### Minimum direct gap of HfSe2 (CdI2 type) as a function of number of layers

This section records a search for the number of layers at which the minimum direct gap of HfSe2 (CdI2 type) equals 3.01 eV to within 0.01 eV. All runs used PBE0@PBE in GPAW. The structures used here were relaxed beforehand with PBE+D3(BJ). My runs can be set up at 1, 2, 3 and 5 layers and nowhere else.

I started at 1 layer, which gives 3.11 eV. My first run used a setting at one end of the range, and its value came out too high. That leaves only the settings on one side, so I ran 2 layers next. It gives 3.06 eV.

The change went the right way but fell short. Going further, to 3 layers, gives 3.03 eV. That was the right direction, but not far enough. The next run, at 5 layers, gives 3.01 eV. The result meets the target of 3.01 eV within the tolerance, so the search ends after four runs.